Our aim is a crystal with a formation energy of -0.5707 eV/atom, within 0.0200 eV/atom, among 9 crystals of space group P4/mmm that contain sulfur. We calculate candidates one after the other with SevenNet-l3i5 in SevenNet.

For every candidate, the mean atomic mass is known in advance. The table lists it.

```
candidate     mean atomic mass (u)
Sn2Pb2TeSe2S                   121
Cd4Te2SeS                      102
Hg4Te2SeS                      146
BaSn2PbS6                       77
LaYGa2S6                        56
NaBiS2                          74
Ti2SnPbS6                       61
GeSnS2                          64
SnPbSeS                        109
```

The search relies on earlier results for crystals of space group P4/mmm that contain sulfur, in which a higher mean atomic mass mostly comes with a higher formation energy.

The first candidate is Sn2Pb2TeSe2S, and its formation energy comes out at -0.4261 eV/atom. Too high. We therefore turn to SnPbSeS, whose mean atomic mass is lower at 109 u, and obtain -0.4808 eV/atom. We are above the target and move to a lower mean atomic mass: Cd4Te2SeS, at 102 u, yields -0.3520 eV/atom. Cd4Te2SeS does not follow the rule of thumb: its result moves away from the target. Other factors besides mean atomic mass play a part, and we keep searching. We are above the target and move to a lower mean atomic mass: BaSn2PbS6, at 77 u, yields -0.5590 eV/atom. With this result the crystal matches -0.5707 eV/atom, and the search stops after four runs.